Here I looked for the pressure that gives LiTaO3 (R-3c) a minimum direct gap of 3.349 eV, allowing a deviation of 0.008 eV. All runs used AM05 in SIESTA 5.4.2. The crystal structures themselves had been relaxed beforehand with a different method, PBEsol. Keep in mind that we can only run the calculations at 0, 4, 8, 12 and 16 GPa, so the answer has to be one of those settings.

Starting at 0 GPa, the value is 3.256 eV. Starting at an extreme setting has a useful consequence here: the value was too low, so every remaining candidate lies on the same side. The next run used 4 GPa and returned 3.302 eV. Drawing a straight line through the last two results puts the target at roughly 8.1 GPa. The closest setting I could use is 8 GPa, and it gives 3.345 eV. Since this is within the tolerance, the search is finished, with three runs in total.